## Data on Ba2TaFeO6 (P4/mmm): biaxial strain in the (001) plane and the resulting volume per atom

This section records a search for the biaxial strain in the (001) plane that brings the volume per atom of Ba2TaFeO6 (P4/mmm) to 13.780 Å³, with a tolerance of 0.020 Å³. All runs use PBE in VASP 6.6.1. Calculations are available only at the following settings: -3, -2, -1 and 0 %.

The first setting tried is -2 %, and the value there is 13.663 Å³. As the result to date is too low, and because stretching a crystal usually gives it more volume, the search moves to -1 %. This gives 13.780 Å³. The result agrees with the target of 13.780 Å³ within the tolerance, so the search stops here.